For ReMoSe4 (P-6m2), the density of states near the Fermi level depends on the pressure. Using LDA in SIESTA, we search for the pressure that gives 0.49 states/eV per atom, within 0.01 states/eV per atom. Structural relaxation was carried out separately, with PBE+D3(BJ), prior to these calculations. Consider only 0, 1.5, 3 and 4.5 GPa, since runs at any other setting are not possible here.

The first run, at 0 GPa, gives 0.56 states/eV per atom. At the outermost setting the value is too high. The remaining candidates all lie on one side, and the next is 3 GPa. This run gives 0.49 states/eV per atom. The tolerance is satisfied, and the search is complete.